We used VASP 6.6.1 with PBEsol to work out which biaxial strain in the (001) plane gave Ta2Nb3C2N3 (Amm2) a volume per atom of 11.08 Å³, allowing 0.03 Å³ either way. Only the settings 0, +1.2, +2.4 and +3.6 % are admissible for the calculations.

We started at 0 % and got 10.88 Å³. Since stretching a crystal usually gives it more volume, and our value was too low, we went to +1.2 % next. It came out at 11.07 Å³. This was close enough to 11.08 Å³, so no further runs were needed.